Search for the strain along [0001] under uniaxial stress that brings the volume per atom of ZnS (wurtzite) to 19.366 Å³, within 0.010 Å³, using PBEsol calculations in GPAW 26.7.0. Only 0, +0.8, +1.6 and +2.4 % can be run, and nothing else is available.

Starting at +0.8 % gives 19.285 Å³. The result is too low, and stretching a crystal usually gives it more volume. Moved to +2.4 % accordingly, which gives 19.444 Å³. Drawing a straight line through the last two points puts the target near +1.62 %. The closest setting on offer is +1.6 %. Result: 19.364 Å³. Inside the tolerance, so search finished. Total: three runs.